The question is which of 9 crystals of space group Cmmm that contain nitrogen has a shear modulus of 117.62 GPa, within 2.00 GPa. It is answered by calculating the shear modulus of the candidates one by one, with PBEsol in Quantum ESPRESSO 7.5.

The table below gives the volume per atom for each candidate, as obtained in earlier calculations.

```
candidate  volume per atom (Å³)
YSc2InN4                  12.33
Y3GaN4                    13.33
Sc2AlInN4                 10.82
ScAlIn2N4                 11.22
Y3InN4                    13.92
YAlIn2N4                  11.88
YAl3N4                     9.93
Sc3InN4                   11.51
Sc3AlN4                   10.49
```

In earlier results for crystals of space group Cmmm that contain nitrogen, crystals with a larger volume per atom mostly showed a lower shear modulus. Candidates are therefore picked with this trend in mind.

1. First, Sc2AlInN4 is calculated, and a value of 144.78 GPa is found.
2. A larger volume per atom should bring the value down, so YSc2InN4 is chosen, with 12.33 Å³. Its result is 119.01 GPa.

This result lies within the tolerance, and the search among the crystals is stopped here after two runs.